Finding the pressure that gives HCl (I4mm) its desired minimum direct gap

Calculations with G0W0@LDA, performed in ABINIT, are used to locate the pressure at which HCl (I4mm) has a minimum direct gap of 8.28 eV, within 0.01 eV. All structures entered the calculations already relaxed, the relaxation having been done with r2SCAN+D3(BJ). Calculations are available only at the following settings: 0, 1, 2, 3 and 4 GPa.

The first run, at 0 GPa, gives 8.58 eV. Since the first run already used an extreme setting and its result came out too high, there was no choice about the direction of the next step. That step was 1 GPa, with a result of 8.39 eV. A linear estimate from the two most recent results points to roughly 1.6 GPa. The closest setting that can be used is 2 GPa, and it yields 8.30 eV. That moved in the right direction, though not sufficiently. Continuing to 4 GPa yields 8.21 eV. Since the target falls between the values found at 2 GPa and 4 GPa, a setting in between, 3 GPa, is tried next. The result is 8.24 eV. None of the available settings reproduces 8.28 eV within the tolerance. The two adjacent settings 2 GPa and 3 GPa give results on either side of it. The closest is 2 GPa, at 8.30 eV, while a straight line drawn between the two results crosses the target at approximately 2.3 GPa.